At which share of N replaced by C does the volume per atom of Zr3HfN4 (I4/mmm) reach 12.21 Å³, within 0.07 Å³? Calculations with PET-MAD-S 1.6 in UPET 0.3.1 are used to find it. The available settings are 0, 37.5, 50, 75 and 100 %, and runs at any other setting are not possible.

Run 1, at 100 %: 13.01 Å³. Because the first run sat at the edge of the range and its value was too high, the search can only move in one direction. 75 % is next and yields 12.73 Å³. A linear estimate from the last two runs puts the target near 29 %. The next run is at 37.5 %, the closest setting available, and gives 12.37 Å³. Still short of the target in the same direction, so the next run is at 0 %. It gives 12.03 Å³. 0 % and 37.5 % are adjacent and their results straddle 12.21 Å³. Neither is close enough. 37.5 % gives the smaller deviation, with 12.37 Å³. On a straight line, 12.21 Å³ would be reached at about 20 %.

For reference, the runs described so far, in the order they were made:

\begin{tabular}{lr}
\hline
share replaced (\%) & volume per atom (Å³) \\
\hline
100 & 13.01 \\
75 & 12.73 \\
37.5 & 12.37 \\
0 & 12.03 \\
\hline
\end{tabular}